Among 13 crystals of space group Pmmm, a crystal with a volume per atom of 11.0 Å³, within 0.2 Å³, is sought. Calculations with r2SCAN+rVV10 in the unnamed code are carried out for one candidate after another. The following table gives the known mean atomic mass of each candidate.

```
candidate    mean atomic mass (u)
Zr2Pb2N3F3                     70
SrCaHfSnO6                     52
Ti3TaMn4                       68
Ti2ZnSn                        70
SrHfTiPbO6                     62
Co2PdRuSi8                     46
ZrHfGe2O8                      45
MnFe2Co4Ni5                    58
ZrHfSi2O8                      38
ZrHfSn2O8                      53
NiCuAgSn                       87
Ni7Cu4PdSn4                    78
Pb2TeSe                       155
```

Among crystals of space group Pmmm, a higher mean atomic mass has mostly been found together with a larger volume per atom in earlier results, and the selection was guided accordingly. For the first candidate, Ti3TaMn4, a value of 13.2 Å³ is found. A crystal with a lower mean atomic mass is required, as the last value is too high. MnFe2Co4Ni5, whose mean atomic mass is 58 u, yields 10.9 Å³. A value of 10.9 Å³ is obtained for MnFe2Co4Ni5, which meets the target after two runs.